# Screening crystals that contain lithium for a target Debye temperature

The question is which of 11 crystals that contain lithium has a Debye temperature of 266 K, to within 10 K. Candidates are calculated one after the other with r2SCAN in GPAW. For each candidate, earlier calculations provide the volume per atom. They are summarised below.

```
candidate	structure	volume per atom (Å³)
NaLiCl2	P4/mmm	19.639
LiCrRu2	Heusler	12.198
LiAu3	Cu3Au type	16.588
Li3NbTe3Se	R3m	35.111
BaLi2Se2	I4/mmm	23.351
LiLaCdP2	Pmmm	20.046
Na3LiBr4	Pm-3m	25.151
Li2Pt	P6/mmm	13.530
LiZnSb	half-Heusler	21.240
LiGaSi	half-Heusler	17.009
LiGa	Fd-3m	14.948
```

Among crystals that contain lithium, a larger volume per atom mostly goes with a smaller value of the Debye temperature, according to earlier results. The search uses this relation.

For the first candidate, Na3LiBr4, the Debye temperature is 239 K. The value falls short of the target, so the search moves to a smaller volume per atom. The next candidate, BaLi2Se2, has 23.351 Å³. It yields 270 K. It meets the target of 266 K within the tolerance. The search ends after two runs.